Among 17 crystals of space group C2/m, the aim is a band gap of 0.870 eV (tolerance 0.080 eV). Candidates are calculated one by one using PBE in CP2K. The crystal structures were relaxed beforehand with PBEsol. For all candidates, the mean atomic mass is available beforehand:

```
candidate      mean atomic mass (u)
ZrHfSi2Ge4O16                    36
ScGa2Cu3O6                       39
PdBi2                           175
Ca3Nb4Pb3S16                     63
Pb5TeSe4                        148
HfSn3O8                          55
WMoSi4                           65
Co2PtIr                         126
CsCrF3                           48
La4LuSc3Si4                      81
YIn2Cu3O6                        50
WSn2O5                           63
Lu3InN4                          87
LiNbO3                           30
TaSbO                           106
In2WMoAs2                       110
NaCrO2                           27
```

Guided by earlier results for crystals of space group C2/m, in which the band gap is mostly smaller where the mean atomic mass is higher, the search proceeds accordingly. We start with WSn2O5, which gives 2.099 eV. This is too high, so a crystal with a higher mean atomic mass follows: In2WMoAs2, with 110 u. It gives 0.000 eV. Linear estimation gives a mean atomic mass of about 91 u for the target. Among the candidates left, Lu3InN4 lies nearest at 87 u, and its result is 0.889 eV. After three runs, this crystal is identified as the one sought.